How the isotropic strain sets the shortest interatomic distance of Zr (hcp)

Our target is a shortest interatomic distance of 3.183 Å for Zr (hcp), within 0.009 Å, and the setting to vary is the isotropic strain. Each run is an r2SCAN calculation in the unnamed plane-wave code. The calculations can only be run at a fixed set of settings, however: -0.77, 0, +1.25 and +5.33 %.

The opening run is made at +1.25 % and returns 3.227 Å. Because stretching the lattice lengthens the bonds, a value that is too high points towards 0 %. Running that setting yields 3.185 Å. This falls within the tolerance of the target, and the search ends after two runs.